We look for the share of Se replaced by Te that gives GeSn2Se6 (single layer) a lattice parameter b of 21.088 Å, within 0.020 Å. Each run is a PBE calculation in GPAW 26.7.0. Runs were possible at a fixed set of settings only. These were 0, 33.3, 50, 83.3 and 100 %.

A first calculation at 83.3 % gives 21.028 Å.

The result is below the target. We need a second point to learn the direction. At 100 %, we get 21.083 Å. That is within the tolerance, and the search ends.